# Tuning the volume per atom of SrHfO3 (P4/mbm) by strain along [110] under uniaxial stress

The aim is to find the strain along [110] under uniaxial stress at which the volume per atom of SrHfO3 (P4/mbm) reaches 13.34 Å³, within 0.01 Å³. Calculations with PBEsol in VASP are used to answer this. Runs can be carried out at -1.5, -0.75, 0, +0.75 and +1.5 %, and at no other settings.

The search begins at 0 %, where the result is 13.48 Å³. Given that stretching a crystal usually gives it more volume, and that the present value is too high, the setting -1.5 % follows. Its result is 13.34 Å³. This lies within the tolerance, and the search ends.